Strain along [111] under uniaxial stress required for a target transverse strain in PbTe (rock salt)

The question addressed is at which strain along [111] under uniaxial stress the transverse strain of PbTe (rock salt) comes to -0.7 %, within 0.1 %. It is answered with CHGNet 0.3.0 calculations in the chgnet package. The available settings are limited to -1.5, -0.75, +0.75 and +1.5 %.

The search is started at +0.75 %, where -0.3 % is obtained.

Because a crystal that is stretched in one direction usually shrinks across it, and the value so far is too high, the search was moved to +1.5 %. A value of -0.7 % was found. The target of -0.7 % is thereby met within the tolerance. No further runs are needed.